The aim was a phonon-limited electron mobility at 300 K in the strained plane of 339.42 cm²/(V s) for Al4C3 (R-3m), within 7.00 cm²/(V s), by varying the biaxial strain in the (0001) plane. Calculations used PBEsol in Quantum ESPRESSO. The mobility also draws on other calculations: HSE06 bands from VASP, and GGA electron–phonon couplings from Quantum ESPRESSO. Only -1, -0.5, 0, +0.5 and +1 % are available as settings for the runs.

The run at +0.5 % gives 272.60 cm²/(V s).

The value is too low, and one run does not show which way to go. A run at -0.5 % gives 342.34 cm²/(V s). The search stops here, since the result matches 339.42 cm²/(V s) within the tolerance.